This search looks for the share of C replaced by Ge at which the transverse speed of sound of C (diamond) equals 3.25 km/s, with a tolerance of 0.03 km/s. The calculations are done with r2SCAN in VASP. Calculations are available only at 0, 25, 50, 87.5 and 100 %.

Starting at 50 %, the calculation returns 5.24 km/s. This is too high, and one run does not show which direction to take. A second run at 87.5 % gives 3.30 km/s. The value moved toward the target without reaching it, so the search continues to 100 %. There the result is 3.23 km/s. The search ends here, after three runs. The result is within the tolerance.